Using LDA in GPAW 26.7.0, I searched for the biaxial strain in the (0001) plane at which the calculated Fermi velocity of Ge2PbC (P3m1) equals 5.857 ×10⁵ m/s to within 0.010 ×10⁵ m/s. The structures used here had been relaxed with rev-vdW-DF2 in advance. Calculations can be carried out only at the following settings: -3, -2, -1 and 0 %.

The first run, at 0 %, gave 5.581 ×10⁵ m/s. My first run, at an end of the range of settings, fell short of the target. With every remaining setting on one side of it, I continued with -2 % and obtained 5.685 ×10⁵ m/s. The value moved toward the target without reaching it. I therefore continued to -3 % and obtained 5.857 ×10⁵ m/s. This lies within the tolerance around the target of 5.857 ×10⁵ m/s, so I ended the search after three runs.